## Finding the biaxial strain in the (001) plane that gives ZnCoO2 (Cm) a chosen volume per atom

Using PBEsol in VASP, we search for the biaxial strain in the (001) plane at which the volume per atom of ZnCoO2 (Cm) comes to 11.15 Å³, allowing a deviation of 0.01 Å³. We can run the calculation only at -2.25, -1.5, -0.75 and 0 %.

At 0 %, the starting point, the calculation yields 11.43 Å³. So far the value is too high. Given that stretching a crystal usually gives it more volume, the search turns to -0.75 %, where the calculation yields 11.34 Å³. A straight line through the two latest runs meets the target near -2.33 %. The closest setting on offer is -2.25 %. It returns 11.15 Å³. The value falls within the tolerance, which concludes the search.